## Finding the biaxial strain in the (110) plane that gives HfN (rock salt) the wanted volume per atom

This entry tracks the search for the biaxial strain in the (110) plane that brings the volume per atom of HfN (rock salt) to 11.619 Å³, within 0.030 Å³, using PET-MAD-S 1.6 calculations in UPET 0.3.1. Keep in mind that results exist only at -1.2, 0, +1.2 and +2.4 %.

At +2.4 %, the first result is 11.979 Å³. So far the result is too high. We know that stretching a crystal usually gives it more volume, so the search moves to 0 %. That run gives 11.619 Å³. That is within the tolerance, so the search stops here.